Among 11 crystals of space group Pm, we want one whose maximum zone-centre phonon frequency without LO shift is 152 cm⁻¹, within 20 cm⁻¹. The maximum zone-centre phonon frequency without LO shift is calculated for each candidate in turn, with PET-OMat-S in UPET.

For reference, the known values of mean atomic mass are:

| candidate | mean atomic mass (u) |
|---|---|
| AlAuIr3B7 | 73.0 |
| FeMoBiP | 97.9 |
| Co2PdRuGe4 | 77.0 |
| Ti2Mo2Si3Ge | 55.6 |
| Ni4PtGe3 | 81.0 |
| Ag3Au2PdSn2 | 132.7 |
| TaSbO5 | 54.7 |
| Ti2VNiSi4 | 39.7 |
| HfV3Si4 | 55.5 |
| Ti2PdPtGe4 | 86.0 |
| Ti2CoCu | 54.6 |

For crystals of space group Pm, earlier results point to a trend: as the mean atomic mass goes up, the maximum zone-centre phonon frequency without LO shift mostly goes down. So a higher mean atomic mass suggests a lower maximum zone-centre phonon frequency without LO shift, and we pick accordingly.

First up is FeMoBiP, with a maximum zone-centre phonon frequency without LO shift of 377 cm⁻¹. Too high. Next is Ag3Au2PdSn2, whose mean atomic mass is higher at 132.7 u, and it gives 148 cm⁻¹. That matches the target of 152 cm⁻¹, and the search ends with this crystal.